At which biaxial strain in the (100) plane the density of GaAlN2 (Cm) reaches 4.739 g/cm³, within 0.008 g/cm³, is determined below by a series of PBEsol calculations in Quantum ESPRESSO 7.5. The available runs are restricted to the settings -0.75, 0, +0.75 and +1.5 %.

At +0.75 %, the first run yields 4.690 g/cm³. The last value was too low. Because stretching a crystal usually lowers its density, the search continued at 0 %, where the value is 4.742 g/cm³. With this result the target of 4.739 g/cm³ is met within the tolerance, and the search ends. From interpolation between the runs, exactly 4.739 g/cm³ corresponds to a setting of about +0.043 %.